# On the strain along [0001] under uniaxial stress needed for a given volume per atom in Co2Cu2PtIr (P3m1)

The question here is the strain along [0001] under uniaxial stress at which Co2Cu2PtIr (P3m1) attains a volume per atom of 12.512 Å³, within 0.006 Å³, and it is answered by calculations with PBEsol in VASP. Runs could be performed at 0, +0.5, +1 and +1.5 % and at no other settings.

To begin with, a run at +1.5 % gives 12.553 Å³. Here the value was too high, and stretching a crystal usually gives it more volume. The next setting chosen on that basis was +0.5 %, giving 12.475 Å³. By a linear estimate from the last two runs, the target lies at about +0.97 %. At +1 %, the nearest setting available, the value is 12.514 Å³. The result falls within the tolerance, which concluded the search.